Let's find which isotropic strain brings the width of the top valence band of SnSe2 (CdI2 type) to 2.08 eV, within 0.04 eV. The calculations use PBE+D3(BJ) in the unnamed plane-wave code. Runs exist for -3, -2, -1.5, -0.5, 0 and +0.5 %. Those are the only settings we can pick from.

At +0.5 %, the first calculation comes out at 1.90 eV. So the opening run was at the edge of the range, and it gave too low a value. There is no room to go further out, which means every remaining candidate is on one side. We take -1.5 % next and get 2.30 eV.

A linear estimate from the last two points puts the target near -0.40 %. So we go to -0.5 %, the closest available setting, and get 2.09 eV. This result is within the tolerance, which ends the search.

The table below gathers the runs we just walked through, listed in the order they were done.

```
strain (%)	top valence band width (eV)
0.5	1.90
-1.5	2.30
-0.5	2.09
```